### Picking out one of the crystals that contain oxygen by its volume per atom

The question is which of 12 crystals that contain oxygen has a volume per atom of 14.97 Å³, within 0.20 Å³. We calculate the volume per atom with PBEsol in GPAW, one candidate at a time.

We start with the mean atomic mass, which is known for all of them.

\begin{tabular}{lrr}
\hline
candidate & structure & mean atomic mass (u) \\
\hline
BaTi2PbO6 & Imm2 & 54 \\
Y2SnPbO6 & R32 & 60 \\
CdSb2O6 & P-31m & 50 \\
AgBiO2 & P4mm & 87 \\
AuW2SbO8 & P2 & 68 \\
ZrHfO4 & P-4m2 & 56 \\
AlBiO3 & P6\_3/mmc & 57 \\
LuScSi2O7 & C2 & 35 \\
NaTaO3 & cubic perovskite & 50 \\
HfVO4 & P-4m2 & 49 \\
Ba2SrSO6 & Fm-3m & 49 \\
Fe2SnPbO6 & R3 & 53 \\
\hline
\end{tabular}

Among crystals that contain oxygen, a higher mean atomic mass has mostly gone with a larger volume per atom in earlier results, so we can use the mean atomic mass as a guide. Let's begin with HfVO4. Its volume per atom is 10.04 Å³. Since that's too low, we look for a higher mean atomic mass. For AgBiO2 the mean atomic mass is 87 u, and the result is 14.96 Å³. That is within the tolerance, so this crystal is the one we were looking for, found after two runs.